Using the unnamed code with PBE, candidates among 11 crystals of space group P6_3mc are calculated one by one until one has a density of 8.625 g/cm³, within 0.200 g/cm³.

Known mean atomic masses of the candidates:

| candidate | mean atomic mass (u) |
|---|---|
| HfTiSbP | 94.77 |
| ErNbInC | 96.75 |
| NbSiC2 | 36.25 |
| Si2GeC | 35.20 |
| MgS | 28.18 |
| YAuGe | 119.50 |
| MgSe | 51.64 |
| MgO | 20.15 |
| YNbInC | 77.16 |
| HfNbAlC | 77.60 |
| CdS | 72.23 |

For crystals of space group P6_3mc, earlier results link a higher mean atomic mass with a higher density in most cases. Candidates are picked with this in mind.

Beginning with Si2GeC gives 3.774 g/cm³. The result is below target. Next comes ErNbInC, whose mean atomic mass is higher at 96.75 u, and it gives 8.684 g/cm³. It meets the target of 8.625 g/cm³. This is the crystal sought.